### Finding the biaxial strain in the (110) plane that sets the mean nearest-neighbour distance of Co2NiS4 (spinel)

At what biaxial strain in the (110) plane does the mean nearest-neighbour distance of Co2NiS4 (spinel) reach 2.1950 Å, to within 0.0020 Å? We answer this with calculations using PET-OMat-S in UPET. Only the settings -3.6, -2.4, -1.2 and 0 % can be computed. Intermediate values are not available.

A first calculation at -2.4 % yields 2.1721 Å.

It is known that stretching a crystal usually moves its atoms apart. With the present result too low, that points us towards -1.2 %, and the calculation there gives 2.1833 Å.

A linear estimate from the last two runs puts the target at roughly +0.1 %. The nearest setting we can use is 0 %, and there the result is 2.1950 Å.

This meets the target of 2.1950 Å within the tolerance, and the search ends after three runs.

For reference, the following table gathers every run made in this exercise, in the order performed.

```
strain (%)  mean nearest-neighbour distance (Å)
-2.4                                     2.1721
-1.2                                     2.1833
0                                        2.1950
```